# Finding the biaxial strain in the (001) plane that gives Sc2Te3 (C2/c) a chosen mean nearest-neighbour distance

The aim here is to find the biaxial strain in the (001) plane at which the mean nearest-neighbour distance of Sc2Te3 (C2/c) reaches 2.9133 Å, to within 0.0009 Å. This was done with calculations using PBEsol in GPAW. Because the available runs cover just 0, +1, +2 and +3 %, the question can only be answered to the resolution of these settings.

At 0 %, the first calculation gives 2.8953 Å.

It is known that stretching a crystal usually moves its atoms apart. As the result up to this point was too low, this pointed towards +1 %, which gave 2.9009 Å.

The last two runs, joined by a straight line, point to about +3.2 %. At +3 %, the closest setting to that, the value is 2.9139 Å.

The result is within the tolerance of the target, so the search finished after three runs.